Runs with PBE in VASP are used to pin down the strain along [001] under uniaxial stress at which the density of La3Al2FeO9 (P4/mmm) equals 6.511 g/cm³, to within 0.010 g/cm³. Only -3, -1.5, 0, +1.5 and +3 % are on offer as run settings.

First run at 0 %: 6.637 g/cm³.

+3 % was chosen next because stretching a crystal usually lowers its density and the last value was too high. It comes out at 6.510 g/cm³.

That is near enough to 6.511 g/cm³. Search finished after two runs.

Between the runs, an interpolation puts the exact value of 6.511 g/cm³ at about +2.98 %.